Finding a crystal of a chosen transverse speed of sound among crystals that contain hydrogen

The 12 candidates are crystals that contain hydrogen, and the aim is a transverse speed of sound of 3.027 km/s within 0.100 km/s. Calculations use PBEsol in Quantum ESPRESSO 7.5, one candidate per run. Earlier calculations give the following values of volume per atom for the candidates.

| candidate | structure | volume per atom (Å³) |
|---|---|---|
| RbH | rock salt | 26.01 |
| KH | rock salt | 21.67 |
| SrAlGeH | P3m1 | 18.72 |
| CsKHCl | P4mm | 32.56 |
| KMgH3 | cubic perovskite | 12.51 |
| NaH | rock salt | 13.75 |
| Na4H3F | Pm-3m | 13.36 |
| BaSrHN | Cm | 20.46 |
| LaH2 | fluorite | 14.57 |
| K2PtH6 | Fm-3m | 14.39 |
| KNaH2 | P4/mmm | 18.11 |
| Mg2FeH6 | Fm-3m | 7.08 |

Earlier results for crystals that contain hydrogen show that those with a larger volume per atom mostly have a lower transverse speed of sound. This was used to guide the choice.

RbH is calculated first. Its transverse speed of sound comes out as 1.817 km/s.

Below target, so the next candidate has a smaller volume per atom: KNaH2 at 18.11 Å³, giving 3.095 km/s.

This crystal meets the target. The search was completed in two runs.